To find which of 10 crystals of 5 elements has a minimum direct gap of 3.455 eV within 0.200 eV, candidates are calculated one at a time with GLLB-SC in GPAW. The geometries come from an earlier relaxation with PBEsol.

The table below gives the mean atomic mass of every candidate, which is known in advance.

<table>
<tr><th>candidate</th><th>structure</th><th>mean atomic mass (u)</th></tr>
<tr><td>NaLiTa2Ge2O10</td><td>C2</td><td>43.57</td></tr>
<tr><td>BaMgZrHfO6</td><td>Pmmm</td><td>52.73</td></tr>
<tr><td>ZnHgSnSe2S2</td><td>C2</td><td>86.68</td></tr>
<tr><td>BaSrZrHfO6</td><td>Pmmm</td><td>59.07</td></tr>
<tr><td>BaNaZrBiO6</td><td>F-43m</td><td>55.65</td></tr>
<tr><td>TiSi2GeN4O2</td><td>P1</td><td>26.47</td></tr>
<tr><td>Zn2Be2Te2SeS</td><td>P3m1</td><td>64.38</td></tr>
<tr><td>HfSi2GePb2N8</td><td>Cm</td><td>59.55</td></tr>
<tr><td>Sc3Zn2Ga3CdO12</td><td>Cm</td><td>37.10</td></tr>
<tr><td>Sc2Al2GaInN6</td><td>C2</td><td>34.37</td></tr>
</table>

For crystals of 5 elements, earlier results suggest that the minimum direct gap is mostly smaller where the mean atomic mass is higher. The choice of candidates follows this trend. The calculation for ZnHgSnSe2S2, the first candidate, gives 1.836 eV. The result is below the target. The next candidate, Zn2Be2Te2SeS, has a lower mean atomic mass of 64.38 u and gives 2.167 eV. That is too low, so a crystal with a lower mean atomic mass comes next: BaMgZrHfO6, whose mean atomic mass is 52.73 u. It gives 5.853 eV. Joining the last two results with a straight line points to a mean atomic mass of roughly 60.31 u. Of those left, HfSi2GePb2N8, at 59.55 u, is nearest. It gives 0.546 eV. A straight line through the last two results puts the target at a mean atomic mass of about 55.81 u. Among the crystals left, BaNaZrBiO6 comes nearest, at 55.65 u, and gives 3.384 eV. This is the crystal the search was looking for, found after five runs.